**Finding the biaxial strain in the (010) plane that gives AuTeI (P2_1/c) a chosen band gap**

Using PBE0@PBE in GPAW, we look for the biaxial strain in the (010) plane that brings the band gap of AuTeI (P2_1/c) to 1.581 eV, within 0.020 eV. The structures used here come from an earlier relaxation with PBE+D3(BJ), not with the method of the present calculations. The set of allowed settings is limited to -3, -1.5, 0, +1.5 and +3 %.

The first run, at 0 %, gives 1.883 eV.
The result lies too high. One point alone does not show the trend, so we add a run at -1.5 %, which yields 1.773 eV.
The last two runs define a straight line, which crosses the target at about -4.1 %. At -3 %, the nearest available setting, the result is 1.578 eV.
This meets the tolerance, and the search finishes.

The runs discussed above are gathered in the following table, listed in the order they were carried out.

| strain (%) | band gap (eV) |
|---|---|
| 0 | 1.883 |
| -1.5 | 1.773 |
| -3 | 1.578 |